SevenNet-0 calculations in SevenNet 0.13.0, one candidate at a time, are used to find which of 10 crystals of two elements reaches a transverse speed of sound of 3.031 km/s within 0.070 km/s. For guidance, the mean atomic mass of each candidate is listed:

| candidate | structure | mean atomic mass (u) |
|---|---|---|
| Co3Pd2 | C2/m | 78 |
| CaF2 | fluorite | 26 |
| WN | WC type | 99 |
| SiGe | Imm2 | 50 |
| Si7Ge | P-4m2 | 34 |
| Ni4Pd | C2/m | 68 |
| Ni2Mo | P6_3/mmc | 71 |
| CoCu | P2/m | 61 |
| CrAu3 | Cu3Au type | 161 |
| NbW3 | P2/m | 161 |

Among crystals of two elements, a higher mean atomic mass has mostly gone with a lower transverse speed of sound in earlier results, and this guides the search.

We start with Ni2Mo, whose transverse speed of sound comes out as 2.654 km/s.

Too low. A lower mean atomic mass is needed, so SiGe (mean atomic mass 50 u) is calculated, giving 2.927 km/s.

From a straight line through the last two points, the target lies at a mean atomic mass near 42 u. We calculate Si7Ge (34 u) and obtain 4.075 km/s.

No untried candidate has a mean atomic mass between 34 u and 50 u, the interval implied by the results so far and by the rule guiding the search. The search therefore ends without a match. The closest result is 2.927 km/s, for SiGe.